Volume per atom screening across crystals of space group Imm2

This section searches 11 crystals of space group Imm2 for one with a volume per atom of 27.7 Å³ to within 0.6 Å³, calculating the volume per atom of each candidate in turn with LDA in GPAW.

Candidates and their known mean atomic mass:

| candidate | mean atomic mass (u) |
|---|---|
| Sc2GeTe2Se2 | 82.2 |
| GaIn2As3 | 87.4 |
| HfTaNbC3 | 81.4 |
| Sc2GeTe3Se | 89.2 |
| AlCu9PtIr | 82.2 |
| Al2GaP3 | 36.1 |
| ZnCd2Te2S | 96.2 |
| B4P3N | 18.8 |
| CdHg4Te5 | 155.3 |
| BaSrCuO3 | 56.1 |
| Ga2InAs3 | 79.8 |

In earlier results for crystals of space group Imm2, mean atomic mass and volume per atom mostly rise together, with a higher mean atomic mass corresponding to a larger volume per atom. Candidates are chosen accordingly.

Starting with GaIn2As3 gives 25.5 Å³.

Too low. Moving to a higher mean atomic mass, ZnCd2Te2S (96.2 u) is calculated next and gives 27.4 Å³.

This is within the tolerance of the target, so this crystal is the one sought.